We want to find, among 14 crystals with the rock-salt structure, one with a minimum direct gap of 3.64 eV, give or take 0.20 eV. Candidates are calculated one after another with PBE0 in VASP 6.6.1. The crystal structures were relaxed beforehand with PBEsol.

We already have the mean atomic mass for all the candidates. It is given in the table below.

| candidate | mean atomic mass (u) |
|---|---|
| MgO | 20.15 |
| LiCl | 21.20 |
| CaSe | 59.52 |
| TlCl | 119.91 |
| CaTe | 83.84 |
| SrTe | 107.61 |
| CsBr | 106.41 |
| CdO | 64.20 |
| NaI | 74.95 |
| PbSe | 143.09 |
| MgS | 28.18 |
| ZnO | 40.69 |
| LiBr | 43.42 |
| KH | 20.05 |

Among crystals with the rock-salt structure, a higher mean atomic mass has mostly gone with a smaller minimum direct gap in earlier results. We use this to choose the next candidate.

1. Starting with LiCl, the result is 8.72 eV.
2. Too high, then, so we look for a higher mean atomic mass and pick TlCl (119.91 u). The result is 3.65 eV.

This is the crystal we were looking for, so the search ends here.